The question is at which biaxial strain in the (001) plane the maximum zone-centre phonon frequency without LO shift of AlInAs2 (P-4m2) reaches 333.3 cm⁻¹, to within 0.9 cm⁻¹. We answer it by calculation with PBE in GPAW 26.7.0. The calculations are limited to a fixed set of settings, namely 0, +1, +2 and +3 %, and no values in between are available.

The first run, at 0 %, gives 338.7 cm⁻¹.

With the first run at one end of the range and its value too high, there is only one direction left to search. +2 % comes next and yields 327.1 cm⁻¹.

Treating the last two runs as lying on a straight line, the target falls at about +0.9 %. At +1 %, the nearest available setting, we find 332.9 cm⁻¹.

That lies within the tolerance of the target, so the search ends here.